Si9Ge (R3m): search over strain along [0001] under uniaxial stress for a target volume per atom

I want to find the strain along [0001] under uniaxial stress at which the volume per atom of Si9Ge (R3m) reaches 20.19 Å³, within 0.02 Å³, using Tersoff calculations in LAMMPS. Runs are possible at -1.6, -0.8, 0, +0.8 and +1.6 % and at no other setting.

First setting tried: 0 %. Result: 20.27 Å³.
Result is too high. From physics, stretching a crystal usually gives it more volume. Next I ran -0.8 %, and it gave 20.18 Å³.
Close enough to 20.19 Å³. Search done.
Interpolated between the runs, the setting for exactly 20.19 Å³ is about -0.711 %.